The task is to find which of 11 films that contain selenium has a minimum direct gap of 1.592 eV, within 0.080 eV. We shall calculate the minimum direct gap with LDA in the unnamed plane-wave code, taking one candidate after another. Before we begin, it helps to look at the mean nearest-neighbour distance of each candidate, known from earlier calculations.

| candidate | crystal structure | film | mean nearest-neighbour distance (Å) |
|---|---|---|---|
| Sc2SeS2(100) | I-4m2 | 3.8 Å | 2.42 |
| ZnCd2Te2Se(010) | Imm2 | 10.9 Å | 2.59 |
| Y4Te4SeS(100) | Imm2 | 8.9 Å | 2.79 |
| Te5Se(100) | C2 | 17.6 Å | 2.75 |
| Cd2HgSeS2(010) | Cm | 4.1 Å | 2.44 |
| ZnCdTeSe(11-20) | R3m | 10.5 Å | 2.50 |
| Bi2SeO2(100) | I4/mmm | 7.7 Å | 2.29 |
| In4Se3(110) | Pnnm | 9.3 Å | 2.70 |
| ZnCdSe2(11-20) | P3m1 | 4.1 Å | 2.39 |
| Zn5Be15Se2S18(11-20) | – | 9 Å, Se at the surface | 2.07 |
| ZnHg2Te2Se(010) | – | 13 Å, Se at the surface | 2.57 |

A helpful pattern from earlier results on films that contain selenium is that a larger mean nearest-neighbour distance usually comes with a smaller minimum direct gap. We follow it when choosing.

Our first calculation is for Te5Se(100), and it gives 0.548 eV.

We are below the target, so we go to Cd2HgSeS2(010), whose mean nearest-neighbour distance is smaller at 2.44 Å. This gives 1.613 eV.

This is within the tolerance, so this crystal is the one we were looking for.